Tuning the density of SrLiSn (P6_3/mmc) by biaxial strain in the (0001) plane

Calculations with PBEsol in GPAW are used to determine the biaxial strain in the (0001) plane at which SrLiSn (P6_3/mmc) has a density of 4.260 g/cm³, within 0.006 g/cm³. Runs can be carried out at 0, +0.5, +1 and +1.5 %, and at no other settings.

Starting at 0 %, the calculation returns 4.309 g/cm³.

It is known that stretching a crystal usually lowers its density. With the current value too high, the search therefore continues at +0.5 %, where the result is 4.278 g/cm³.

A straight line through the last two runs reaches the target at about +0.79 %. The nearest available setting is +1 %, which gives 4.247 g/cm³.

The target 4.260 g/cm³ falls between the results for +0.5 % and +1 %, which are adjacent settings. Both miss the tolerance. Closest: +1 %, at 4.247 g/cm³. A straight line between the two results crosses the target near +0.79 %.